The search is for a crystal among 9 crystals of space group Cc whose band gap is 0.80 eV within 0.09 eV. Calculations with r2SCAN+rVV10 in the unnamed plane-wave code are done for one candidate at a time. Already known for each candidate is the mean atomic mass, as listed here:

| candidate | mean atomic mass (u) |
|---|---|
| Ga3AsP2 | 58 |
| Si3Ge3N8 | 30 |
| Ga2Te2S | 85 |
| GaIn2AsP2 | 73 |
| In3AsP2 | 80 |
| ZnSnAsP | 72 |
| Sn4Se3S | 93 |
| Ga2InAsP2 | 65 |
| Mg2CdS3 | 43 |

Among crystals of space group Cc, band gap mostly falls as mean atomic mass rises according to earlier results. This trend was used to pick the next candidate.

Starting with Si3Ge3N8, a value of 4.08 eV is found. Too high a value is obtained, so the search moves to a higher mean atomic mass. In3AsP2, at 80 u, gives 0.74 eV. For In3AsP2, 0.74 eV is obtained, close enough to 0.80 eV, so the search ends after two runs.